This section shows how to search a set of 8 crystals of space group P3m1 for a minimum direct gap of 0.851 eV, within 0.050 eV. The minimum direct gap of each candidate is calculated in turn with PBEsol in FLEUR. The crystal structures used here had previously been relaxed with PBE.

The following table lists the known mean atomic mass of each crystal.

| candidate | mean atomic mass (u) |
|---|---|
| B2PN | 16.7 |
| ScGaN2 | 35.7 |
| ZnCd3Se4 | 89.8 |
| ScInN2 | 46.9 |
| Si5Ge | 35.5 |
| ScBN2 | 20.9 |
| ScAlN2 | 25.0 |
| Al2GaInN4 | 36.8 |

Among crystals of space group P3m1, a higher mean atomic mass has mostly gone together with a smaller minimum direct gap in earlier results. This helps us decide which candidate to try next.

1. The first candidate is ZnCd3Se4, with a calculated minimum direct gap of 0.438 eV.
2. This is too low, so we next choose a crystal with a lower mean atomic mass: ScInN2, whose mean atomic mass is 46.9 u. It gives 0.817 eV.

This crystal meets the target within the tolerance, which concludes the search.